K2Ba3Sr3 (R3m): which share of Sr replaced by Ca gives a volume per atom of 60.4 Å³, to within 0.3 Å³? Calculations with PBE in VASP should answer this. Only 0, 33.3, 66.7 and 100 % can be run, and nothing else is available.

The first calculation, at 100 %, comes out at 56.4 Å³. A value below the target at the end of the range leaves only one direction open. The run with 66.7 % comes next and gives 58.6 Å³. A straight line through the last two runs reaches the target at about 39 %. Nearest available setting is 33.3 %, which gives 60.4 Å³. That meets the target of 60.4 Å³ within tolerance. No further runs needed.